**Matching a target formation energy within crystals that contain lanthanum**

Aim: among 12 crystals that contain lanthanum, find one with a formation energy of -2.3330 eV/atom, within 0.0600 eV/atom. Candidates are calculated one by one with r2SCAN+D3(BJ)-ATM in the unnamed plane-wave code.

The mean atomic mass of each candidate is already known:

\begin{tabular}{lrr}
\hline
candidate & structure & mean atomic mass (u) \\
\hline
LaScAl2O6 & R32 & 33.38 \\
LaSc2BiO6 & R3 & 53.38 \\
La4SeS3 & Pm-3m & 91.35 \\
La2O3 & P-3m1 & 65.16 \\
La6MgAl & P4/mmm & 110.59 \\
K2La2Zr3SnO12 & I4mm & 47.02 \\
LaY3Al4O12 & Im-3m & 35.28 \\
La4Se3S & Pm-3m & 103.08 \\
La2YAl3O9 & P-3m1 & 39.44 \\
LaTaSiGeO8 & I-4m2 & 45.71 \\
LaGaO3 & R-3c & 51.33 \\
LaLuSe3 & Pnma & 110.16 \\
\hline
\end{tabular}

Earlier results for crystals that contain lanthanum show that a higher mean atomic mass mostly goes with a higher formation energy, which guides the choice.

Starting with LaSc2BiO6, the calculated formation energy is -3.2155 eV/atom. Since the result falls short of the target, the next candidate is chosen with a higher mean atomic mass. This is La4SeS3, with a mean atomic mass of 91.35 u, and its calculation yields -2.4539 eV/atom. Linear estimate: a mean atomic mass of about 97.38 u. Nearest remaining candidate La4Se3S (103.08 u), result -2.3321 eV/atom. That matches the target of -2.3330 eV/atom, so this is the crystal sought, found after three runs.